Sought among 9 crystals of four elements: a volume per atom of 27.155 Å³, within 0.800 Å³. Candidates are calculated one at a time with PET-OMat-S in UPET 0.3.1.

The candidates with their known mean atomic mass:

```
candidate            mean atomic mass (u)
CoNiPtRu (Pmmm)                     103.4
CdPb4Te4Se (R3m)                    153.1
GaB4PN4 (R3m)                        20.0
AlCoAgPt (F-43m)                     97.2
Sc4Au4GeSn3 (P-43m)                 116.4
Li2ZrWO6 (R3)                        38.5
ZnCdSn2O4 (Cm)                       59.9
Al4In4Sb5As3 (P3m1)                  87.5
MgCd4SeS4 (R3m)                      68.1
```

The search is guided by earlier results for crystals of four elements: where the mean atomic mass is higher, the volume per atom is mostly larger as well.

Starting with AlCoAgPt: volume per atom 14.463 Å³. Since the target is undershot, the next candidate is Sc4Au4GeSn3, whose mean atomic mass is higher at 116.4 u, and it returns 22.450 Å³. Since the result falls short, the next pick has a higher mean atomic mass: CdPb4Te4Se at 153.1 u, yielding 32.916 Å³. After three runs, the search stops without a result. Its rule and the values found so far call for a mean atomic mass between 116.4 u and 153.1 u, and no candidate left to try lies in that range. The closest value, 22.450 Å³, belongs to Sc4Au4GeSn3.